### Search over strain along [0001] under uniaxial stress for a wanted minimum direct gap of AlAgO2 (R-3m)

Which strain along [0001] under uniaxial stress gives AlAgO2 (R-3m) a minimum direct gap of 4.273 eV within 0.005 eV? Runs with GLLB-SC in GPAW answer this. Before these calculations, all structures were relaxed with PBEsol. The available settings are limited to -3.6, -2.4, -1.2 and 0 %.

Run 1 at −1.2 %: 4.373 eV. Too high. One run does not show which way to go, so a second run at 0 %: 4.270 eV. That matches 4.273 eV within tolerance, and the search stops here, after two runs. The setting for exactly 4.273 eV, interpolated between runs, is about −0.03 %.